Search over biaxial strain in the (0001) plane for a target band gap in Si4Ge (R-3m)

Using Quantum ESPRESSO with PBE, we locate the biaxial strain in the (0001) plane at which Si4Ge (R-3m) reaches a band gap of 0.48 eV to within 0.01 eV. The available settings are limited to -1.5, -1, -0.5 and 0 %.

The search begins at 0 %, which gives 0.57 eV. Since the first run starts from the edge of the range and gives too high a value, the search can only move one way. The run with -0.5 % follows and gives 0.52 eV. A straight line through the last two runs reaches the target at about -0.90 %. The nearest available setting is -1 %, which gives 0.48 eV. We reach the target at -1 % with 0.48 eV, using three runs altogether.

The following table collects every run from this section, in the order of execution.

```json
[
  {"strain (%)": 0, "band gap (eV)": 0.57},
  {"strain (%)": -0.5, "band gap (eV)": 0.52},
  {"strain (%)": -1, "band gap (eV)": 0.48}
]
```